The aim is to find the share of Li replaced by Na at which the bulk modulus of LiCl (rock salt) reaches 25.68 GPa, within 0.50 GPa. Calculations with PBEsol in Quantum ESPRESSO are used to answer this. Because the runs were restricted to 0, 25, 50, 75 and 100 %, intermediate settings are not considered here.

A first calculation is made at 0 % and gives 35.09 GPa. Because the opening run at the extreme end of the range already produced a value above the target, the search could move in one direction only. At 50 % the result was 29.65 GPa.

From a straight line through the latest two points, the target is expected at about 86 %. The next run therefore uses 75 %, the closest available setting, and yields 27.61 GPa. Drawing a straight line through the two most recent results puts the target near 99 %. The closest setting that can be used, 100 %, yields 25.84 GPa. This lies within the tolerance, and the search ends.